We search 14 crystals that contain vanadium for a longitudinal speed of sound of 10.25 km/s, within 0.10 km/s, calculating one candidate at a time with MACE-MPA-0 in MACE 0.3.16. We begin from the mean nearest-neighbour distances obtained in earlier calculations, shown for each candidate in the table that follows.

```json
[
  {"candidate": "VCrB4", "structure": "Immm", "mean nearest-neighbour distance (Å)": 1.90},
  {"candidate": "TiV", "structure": "I4_1/amd", "mean nearest-neighbour distance (Å)": 2.69},
  {"candidate": "TiVMoN3", "structure": "P3m1", "mean nearest-neighbour distance (Å)": 2.10},
  {"candidate": "Ta3V2N5", "structure": "Amm2", "mean nearest-neighbour distance (Å)": 2.16},
  {"candidate": "TaVO4", "structure": "P2_1/c", "mean nearest-neighbour distance (Å)": 1.99},
  {"candidate": "VIr", "structure": "P4/mmm", "mean nearest-neighbour distance (Å)": 2.67},
  {"candidate": "V2FeCoNi6Pd6", "structure": "I-42m", "mean nearest-neighbour distance (Å)": 2.61},
  {"candidate": "Hf3VN4", "structure": "Pm-3m", "mean nearest-neighbour distance (Å)": 2.23},
  {"candidate": "TiTa2VC4", "structure": "P4/mmm", "mean nearest-neighbour distance (Å)": 2.18},
  {"candidate": "Ta3Nb4VC6N2", "structure": "Cm", "mean nearest-neighbour distance (Å)": 2.20},
  {"candidate": "V2MnFe", "structure": "P4/mmm", "mean nearest-neighbour distance (Å)": 2.48},
  {"candidate": "V2FeW", "structure": "Heusler", "mean nearest-neighbour distance (Å)": 2.59},
  {"candidate": "HfNb2VN4", "structure": "Pmm2", "mean nearest-neighbour distance (Å)": 2.17},
  {"candidate": "V2FeMo", "structure": "Heusler", "mean nearest-neighbour distance (Å)": 2.58}
]
```

Since earlier results for crystals that contain vanadium show that a larger mean nearest-neighbour distance mostly comes with a lower longitudinal speed of sound, we choose the next candidate with this in mind. TiTa2VC4 is calculated first, and its longitudinal speed of sound is 7.79 km/s. The result is too low, so we pick VCrB4, which has a smaller mean nearest-neighbour distance of 1.90 Å. Its calculation gives 10.28 km/s. We have therefore found the crystal in question and can stop here.